Which of 8 films that contain selenium has an ionisation energy of 6.8 eV, within 0.1 eV? We calculate the ionisation energy for one candidate at a time, with rSCAN in VASP 6.6.1. The crystal structures come from an earlier relaxation with PBE. For each candidate, earlier calculations provide the band gap. We list these values below.

```json
[
  {"candidate": "PbSe(110)", "crystal structure": "rock salt", "film": "4.4 Å", "band gap (eV)": 1.81},
  {"candidate": "Pb5SeS4(010)", "crystal structure": "C2/m", "film": "6.4 Å", "band gap (eV)": 0.30},
  {"candidate": "Pb5Se4S(100)", "crystal structure": "Immm", "film": "8.7 Å", "band gap (eV)": 1.37},
  {"candidate": "RuTeSe(100)", "crystal structure": "Pmn2_1", "film": "9.9 Å", "band gap (eV)": 0.17},
  {"candidate": "BeSe(11-20)", "crystal structure": "wurtzite", "film": "3.7 Å", "band gap (eV)": 4.26},
  {"candidate": "Mg2GeSe3(11-20)", "crystal structure": "P-3m1", "film": "7.9 Å", "band gap (eV)": 1.49},
  {"candidate": "Mg5Se2S3(11-20)", "crystal structure": "R3m", "film": "8.2 Å", "band gap (eV)": 3.53},
  {"candidate": "Na2Se(110)", "crystal structure": "antifluorite", "film": "19.4 Å", "band gap (eV)": 2.36}
]
```

The choice follows a trend from earlier results for films that contain selenium: a larger band gap mostly comes with a higher ionisation energy. The first candidate is Pb5SeS4(010). Its ionisation energy comes out as 4.6 eV. The value falls short. We choose BeSe(11-20), whose band gap of 4.26 eV is larger. The calculation yields 6.8 eV. This is within the tolerance of the target, and the search stops after two runs.